For Li2NbBiO6 (R3), the biaxial strain in the (0001) plane is varied until the mean nearest-neighbour distance equals 2.0500 Å within 0.0020 Å. All runs use MACE-MPA-0 in MACE. No settings other than 0, +1.2, +2.4 and +3.6 % are available for runs.

The first run is made at +1.2 %. Result: 2.0624 Å. The value so far is too high. Since stretching a crystal usually moves its atoms apart, 0 % was run next. It gave 2.0499 Å. The target is reached within the tolerance, and the search is stopped. For exactly 2.0500 Å, interpolation gives about +0.01 %.